Finding the biaxial strain in the (010) plane at which Al3In2P4N (Cm) reaches a chosen band gap

Calculations with HSE06@PBE in GPAW are used to find out which biaxial strain in the (010) plane brings the band gap of Al3In2P4N (Cm) to 1.669 eV, to within 0.030 eV. A separate method, PBEsol, was used to relax the crystal structures before these calculations were made. No settings other than -2, -1, 0, +1 and +2 % can be used in the calculations.

Starting at 0 %, the calculated value is 1.383 eV.

The value is below the target. Since a single run does not show the direction, a second run at -2 % is needed, and it gives 1.662 eV. With this value inside the tolerance, the search is finished.